Adjustment of biaxial strain in the (010) plane to reach the required mean nearest-neighbour distance of VAs (Pnma)

At which biaxial strain in the (010) plane does the mean nearest-neighbour distance of VAs (Pnma) come to 2.466 Å, within 0.002 Å? PBE calculations in Quantum ESPRESSO were used to find out. Runs were restricted to 0, +1, +2 and +3 %.

A first calculation at 0 % returned 2.436 Å. It was known that stretching a crystal usually moves its atoms apart. As the current value was too low, the search moved to +2 %, which gave 2.457 Å. A straight-line estimate through the last two results gave roughly +2.9 %. Rounded to the nearest available setting, +3 %, this yielded 2.467 Å. With 2.467 Å at +3 %, the target was reached. The search was closed after three runs.